What strain along [100] under uniaxial stress gives ZrO2 (P2_1/c) a minimum direct gap of 4.25 eV, within 0.01 eV? r2SCAN+D3(BJ)-ATM calculations in the unnamed plane-wave code provide the answer. Before these calculations, all structures had been relaxed with r2SCAN. The choice is limited to -2.4, -1.2, 0, +1.2 and +2.4 %, since runs are possible only there.

A first run at 0 % yields 4.19 eV. Too low, but a single run gives no direction. A second run at -1.2 % gives 4.23 eV.

The step was in the right direction but too short. Going on to -2.4 % gives 4.28 eV. The target of 4.25 eV falls between the results for the adjacent settings -2.4 % and -1.2 %, and neither is within the tolerance. Interpolation gives about -1.7 %. Of the settings available, -1.2 % is closest, with 4.23 eV.